Problem: which of the 10 crystals that contain tungsten has a minimum direct gap of 1.958 eV, to within 0.050 eV? The minimum direct gap is calculated with LDA in GPAW, one candidate at a time. The geometries used here come from relaxations with r2SCAN+rVV10. Known values of mean atomic mass for the candidates:

| candidate | structure | mean atomic mass (u) |
|---|---|---|
| W2TeSe3 | P3m1 | 122 |
| WMoO6 | Pm | 47 |
| W4Te7Se | Pm | 142 |
| W2TeS3 | P3m1 | 99 |
| WCl6 | Im-3m | 57 |
| W4Te7Se | Cm | 142 |
| WMoO6 | Pmn2_1 | 47 |
| WS2 | P6_3/mmc | 83 |
| WMo3Te8 | Pmm2 | 124 |
| W4Te7Se | P3m1 | 142 |

In earlier results for crystals that contain tungsten, the mean atomic mass and minimum direct gap mostly move in opposite directions, a higher mean atomic mass going with a smaller minimum direct gap. This shapes the choice.

Candidate 1 is W4Te7Se (P3m1), with a minimum direct gap of 0.615 eV.

The value is too low. Moving to a lower mean atomic mass, WCl6 (57 u) gives 1.938 eV.

This crystal therefore meets the requirement, which ends the search.